# Adjusting pressure to reach a chosen lattice parameter a in KLaTi2O6 (Amm2)

The question addressed is which pressure gives KLaTi2O6 (Amm2) a lattice parameter a of 7.8551 Å to within 0.0040 Å. The answer comes from a series of PBE calculations in GPAW. Runs are possible only at the following settings: 0, 2, 4 and 8 GPa.

A first calculation at 0 GPa yields 7.8694 Å. The value obtained so far is too high. Because pressure usually shortens the lattice parameters, the search moves to 2 GPa, which gives 7.8567 Å. This result lies within the tolerance around the target of 7.8551 Å, so the search stops here after two runs.